Using BEEF-vdW in VASP 6.6.1, we calculate the formation energy of 17 crystals that contain germanium one at a time until one reaches −0.557 eV/atom, within 0.080 eV/atom. We begin from the volumes per atom obtained in earlier calculations, shown for each candidate in the table that follows.

```
candidate             structure  volume per atom (Å³)
ZnCu2GeTe2Se2                P1                  25.9
Cu4SiGeTe6                   Cm                  28.0
ZnCu2GeTe4                  I-4                  28.9
Ta3SiGe4                  P-43m                  25.0
Hg2GeSnAs2P2                 C2                  27.0
MgBeGe2As4                  I-4                  23.2
Fe2CoGe                   F-43m                  11.7
MgCdGe2P4                   I-4                  23.0
RuGeO4                     Cmmm                  10.5
ZnGeO3                      R3c                  10.0
VMoSi2Ge2                  Aem2                  14.1
TaSi3Ge4                  P-43m                  23.5
TaWGe                    P4/nmm                  16.7
NiPdGe                   P4/nmm                  14.1
Ti4Pd3PtGe4               P-43m                  17.9
Hg2GeSnAsP3                  P1                  26.0
SrGeO3         cubic perovskite                  11.6
```

Earlier results for crystals that contain germanium show that those with a larger volume per atom mostly have a higher formation energy, and we use this to guide the choice of the next candidate.

MgCdGe2P4 is calculated first, and its formation energy is −0.221 eV/atom. The result is too high, so we pick Ti4Pd3PtGe4, which has a smaller volume per atom of 17.9 Å³. Its calculation gives −0.578 eV/atom. We have therefore found the crystal in question and can stop here.